## Reaching a target lattice parameter a in Ca3AsBr3 (Pm-3m) by adjusting the share of Ca replaced by Sr

The question here is at which share of Ca replaced by Sr the lattice parameter a of Ca3AsBr3 (Pm-3m) reaches 6.011 Å, within 0.030 Å. We answer it with LAK calculations in VASP 6.6.1. The available settings are limited to 0, 33.3, 66.7 and 100 %.

The first run, at 66.7 %, gives 6.192 Å.

That is too high, and a single run doesn't tell us which way to go, so a second run is made at 33.3 %. It gives 6.082 Å.

The last two runs, joined by a straight line, put the target at roughly 12 %. At 0 %, the closest setting to that, the result is 5.957 Å.

The target of 6.011 Å sits between the results for 0 % and 33.3 %, two neighbouring settings, but neither comes within the tolerance. The search therefore ends with no setting found. The closer result belongs to 0 % at 5.957 Å, and a straight line between the two gives about 14 % as the point where the target would be met.

The table below lists all the runs described above, in the order in which they were made.

| share replaced (%) | a (Å) |
|---|---|
| 66.7 | 6.192 |
| 33.3 | 6.082 |
| 0 | 5.957 |